We sought to identify which of 9 crystals of space group Cmmm has a degree of spin polarisation near the Fermi level of 100.50 %, to within 4.00 %, by calculating the degree of spin polarisation near the Fermi level of one candidate at a time with r2SCAN in the unnamed plane-wave code. All calculations were carried out on structures relaxed beforehand with PBE. For each candidate the mean atomic mass is already available, and the values are listed below.

```
candidate,mean atomic mass (u)
FeCo,57.4
TaMn,117.9
TiRuO4,35.5
Ag2Pt3Ru5,130.6
TaVO4,49.3
Fe3Co,56.6
MnCo3,57.9
Ag2Ir3Ru5,129.8
TiVO4,27.1
```

For crystals of space group Cmmm, previous calculations indicate that those with a higher mean atomic mass mostly have a lower degree of spin polarisation near the Fermi level, and the next candidate was chosen on this basis.

1. The first candidate, TiRuO4, gave a degree of spin polarisation near the Fermi level of 91.69 %.
2. Since the value was too low, TiVO4 was calculated next, its mean atomic mass of 27.1 u being lower. The result was 100.00 %.

This crystal thus satisfies the target of 100.50 % and concludes the search.